At which strain along [010] under uniaxial stress does the mean nearest-neighbour distance of NbWSi4 (C2/m) come to 2.656 Å, within a tolerance of 0.001 Å? Calculations with PBE, carried out in VASP, are used to answer this. Runs were possible at -1.5, -0.75, 0, +0.75 and +1.5 % only, and the discussion below is confined to these settings.

Beginning at −0.75 %, the first run returns 2.647 Å. At +0.75 %, the calculation gives 2.655 Å. This setting was selected because the preceding value was too low and because stretching a crystal usually moves its atoms apart. The result agrees with the target of 2.656 Å to within the tolerance, so no further runs are required.